Using Quantum ESPRESSO 7.5 with PBEsol, 9 films that contain tantalum are screened one at a time for a density of states near the Fermi level of 0.44 states/eV per atom, within 0.03 states/eV per atom. From earlier calculations, the mean nearest-neighbour distance of each candidate is:

| candidate | crystal structure | film | mean nearest-neighbour distance (Å) |
|---|---|---|---|
| TaWMo(010) | Fmm2 | 4.5 Å | 2.60 |
| TaNbB2(010) | Amm2 | 9.8 Å | 2.08 |
| TaMn2Al(110) | Heusler | 8.4 Å | 2.53 |
| Ta2V(110) | I4/mmm | 6.7 Å | 2.64 |
| Ta2N(110) | I4_1/amd | 4.6 Å | 2.02 |
| Ta2WN3(10-10) | P-62m | 8.9 Å | 2.01 |
| Ta3Mo3P2N4(10-10) | – | 7 Å, P at the surface | 2.18 |
| TaW2C3(11-20) | P-6m2 | 4.4 Å | 2.08 |
| TaP(11-20) | WC type | 13.1 Å | 2.49 |

Among films that contain tantalum, a larger mean nearest-neighbour distance has mostly gone with a higher density of states near the Fermi level in earlier results, and the search uses this as a guide.

Run 1: Ta2V(110), with 1.30 states/eV per atom.

The value is above target. A smaller mean nearest-neighbour distance should help, so Ta2WN3(10-10) (mean nearest-neighbour distance 2.01 Å) was run next and gives 0.44 states/eV per atom.

This is the crystal the search was looking for, so it ends here.